This page records a search among 11 crystals of space group Pnma for a maximum zone-centre phonon frequency without LO shift of 928.53 cm⁻¹, within 70.00 cm⁻¹. Each candidate is calculated in turn with PBEsol in VASP.

For reference, mean nearest-neighbour distance is listed below for all candidates, taken from calculations made earlier.

| candidate | mean nearest-neighbour distance (Å) |
|---|---|
| CuAsS | 2.2640 |
| GaHO2 | 1.3868 |
| PbBr2 | 2.9763 |
| PtSi | 2.4224 |
| CsCSN | 1.7848 |
| CaH2 | 2.2687 |
| FeB2 | 1.8291 |
| HfWSi | 2.5696 |
| NbPdSi | 2.4959 |
| LaLuSe3 | 2.7822 |
| NiGe | 2.3238 |

The candidates were chosen with the help of a trend seen in earlier results for crystals of space group Pnma: where the mean nearest-neighbour distance is larger, the maximum zone-centre phonon frequency without LO shift is mostly lower.

The first candidate is CsCSN, for which 2067.68 cm⁻¹ is obtained. The value lies above the target, and a candidate with a larger mean nearest-neighbour distance is taken: PtSi (2.4224 Å), which gives 405.28 cm⁻¹. Following a straight line through the last two results, a mean nearest-neighbour distance of about 2.2217 Å should fit. CuAsS, with 2.2640 Å, is the nearest remaining and gives 365.98 cm⁻¹. Against the rule of thumb, CuAsS led further from the target, which shows that more than the mean nearest-neighbour distance matters. The search is continued nonetheless. Since the value is too low, a smaller mean nearest-neighbour distance is looked for. FeB2 (1.8291 Å) is chosen and gives 945.23 cm⁻¹. With this, the sought crystal is found, and no further candidates were calculated.